# Finding the biaxial strain in the (100) plane that gives PdBi (Cmc2_1) the wanted density

At which biaxial strain in the (100) plane does the density of PdBi (Cmc2_1) come to 12.606 g/cm³, within 0.010 g/cm³? Calculations with PBEsol in VASP 6.6.1 answer this. For this exercise, the available settings are limited to -1.6, -0.8, 0, +0.8 and +1.6 %.

At 0 %, the first run gives 12.544 g/cm³. So far the result is too low, and it is known that stretching a crystal usually lowers its density. The search therefore continues with -1.6 % and obtains 12.652 g/cm³. Taking a straight line through the last two points, the target falls at about -0.92 %. Running at the nearest setting, -0.8 %, gives 12.599 g/cm³. The target of 12.606 g/cm³ is now met within the tolerance, and the search is complete.